### Which biaxial strain in the (100) plane brings WSi2 (I4/mmm) to the target mean nearest-neighbour distance?

Using PBEsol in Quantum ESPRESSO 7.5, we look for the biaxial strain in the (100) plane at which WSi2 (I4/mmm) has a mean nearest-neighbour distance of 2.5896 Å, give or take 0.0020 Å. The settings we can compute are limited to -1.5, -1, -0.5 and 0 %.

The starting point is −1.5 %, with a result of 2.5595 Å. So far the result is too low. We know that stretching a crystal usually moves its atoms apart, and that points the search toward −1 %. The run with −1 % gave 2.5718 Å. Following a straight line through the last two runs, the target falls at about −0.28 %. So the next run is at −0.5 %, the nearest available setting, giving 2.5839 Å. That moved in the right direction, though not far enough. The next run is at 0 %, further on, and gives 2.5939 Å. Between −0.5 % and 0 % the result crosses the target of 2.5896 Å, but there is no setting between them to try, and neither result is within the tolerance. The best we have is 0 %, at 2.5939 Å. A linear estimate puts the crossing near −0.22 %.

For reference, here are all the runs described above, in the order we made them.

```
strain (%)	mean nearest-neighbour distance (Å)
-1.5	2.5595
-1	2.5718
-0.5	2.5839
0	2.5939
```